Matching a wanted minimum direct gap within crystals that contain silicon

Among 12 crystals that contain silicon, we look for one with a minimum direct gap of 3.247 eV, within 0.100 eV. Each candidate is calculated in turn with PW91 in PySCF. Before these calculations, the crystal structures had been relaxed with PBE.

The mean atomic mass of each candidate is already known and listed below.

| candidate | structure | mean atomic mass (u) |
|---|---|---|
| SnSiO4 | I4_1/amd | 35 |
| SiSn | C2/c | 73 |
| SiGe | Pm | 50 |
| Si3SnS8 | C2 | 38 |
| SiGe3 | P-4m2 | 61 |
| Si4SnC5 | P3m1 | 29 |
| SiGe | wurtzite | 50 |
| HfSiO4 | I4_1/amd | 45 |
| Si3Ge | P3m1 | 39 |
| SiSn3O8 | C2/m | 43 |
| SiC | P6_3mc | 20 |
| Si5Ge | P31m | 36 |

Within crystals that contain silicon, earlier results link a higher mean atomic mass to a smaller minimum direct gap in most cases. This points the search to the next candidate. We begin with Si5Ge. Its minimum direct gap comes out as 0.811 eV. This is too low, so a crystal with a lower mean atomic mass is next: SiC, with 20 u. It gives 3.216 eV. The search stops here, since this crystal meets the requirement. It took two runs.